Which of 12 crystals of the NiAs type has a Debye temperature of 675.4 K, within 20.0 K? Debye temperature is calculated for one candidate at a time with r2SCAN in the unnamed code.

The table lists the mean nearest-neighbour distance of every candidate, taken from earlier calculations.

| candidate | mean nearest-neighbour distance (Å) |
|---|---|
| ZrN | 2.294 |
| PtSb | 2.771 |
| TiAl | 2.843 |
| AlRu | 2.551 |
| NiS | 2.364 |
| PdPb | 2.809 |
| ScSe | 2.745 |
| AuSn | 2.838 |
| PtPb | 2.804 |
| ScS | 2.625 |
| NiSb | 2.583 |
| NbAs | 2.640 |

Among crystals of the NiAs type, a larger mean nearest-neighbour distance has mostly gone with a lower Debye temperature in earlier results, and the search uses this.

NiS is calculated first. Result: 242.2 K. Below target. A candidate with a smaller mean nearest-neighbour distance is taken: ZrN, mean nearest-neighbour distance = 2.294 Å, giving 662.4 K. The crystal sought has been found, after two runs.